**CF4 (C2/c): pressure needed for a chosen lattice parameter a**

For CF4 (C2/c), the pressure is varied until the lattice parameter a is 8.4669 Å within 0.0300 Å. Each run is an HSE06+D3 calculation in VASP. We can run at 0, 0.5, 1 and 1.5 GPa, nothing in between.

Starting at 0 GPa: 8.5220 Å.

Pressure usually shortens the lattice parameters. With the current value too high, that points to 0.5 GPa, which gives 8.3776 Å. No available setting gives 8.4669 Å within the tolerance. Between the neighbours 0 GPa and 0.5 GPa it would be reached at about 0.19 GPa, judging by a straight line through their results. Closest run: 0 GPa, 8.5220 Å.